For ZrHfCr2N4 (Cmmm), we look for the biaxial strain in the (001) plane giving a maximum atomic spin moment of 2.568 μB, accepting results within 0.010 μB. The calculations use PBE in GPAW 26.7.0. No intermediate settings are available, as runs are limited to -4.5, -3, -1.5 and 0 %.

We start at 0 %, which gives 2.634 μB. The first run used a setting at the end of the available range, and its result was too high. Only settings on one side therefore remain, and the next to try is -1.5 %, which gives 2.573 μB. With this value inside the tolerance, the workflow finishes.